**Candidate search for a specified mean nearest-neighbour distance among crystals of space group Pm-3m**

Calculations with r2SCAN+D3(BJ) in VASP 6.6.1 were run on one candidate at a time to find which of 12 crystals of space group Pm-3m had a mean nearest-neighbour distance of 3.07 Å, within 0.02 Å. For each candidate, the mean atomic mass was known beforehand:

```
candidate  mean atomic mass (u)
S                            32
CaB6                         15
LiAg3Cl4                     59
Sb                          122
Sr4SeS3                      66
Te                          128
Li3AgCl4                     34
Li3AgBr4                     56
Si                           28
LiAg3Br4                     81
As                           75
In                          115
```

The choice was guided by earlier results for crystals of space group Pm-3m: in most of them, a higher mean atomic mass came with a larger mean nearest-neighbour distance.

For the first candidate, Li3AgCl4, the calculated mean nearest-neighbour distance was 2.63 Å. To bring the value up toward the target, LiAg3Br4 was taken next for its higher mean atomic mass of 81 u. The result was 2.85 Å. A straight line through the last two results gave about 128 u for the mean atomic mass at the target. The candidate left closest to this was Te, at 128 u, and it gave 3.17 Å. A straight line through the last two results put the target at a mean atomic mass of about 113 u. Of the remaining candidates, In came nearest, with 115 u, and it gave 3.02 Å. The last two results, joined by a straight line, suggested a mean atomic mass of about 119 u. The next run was therefore for Sb, at 122 u, and gave 3.06 Å. The target was met by Sb, at 3.06 Å, after five runs in total.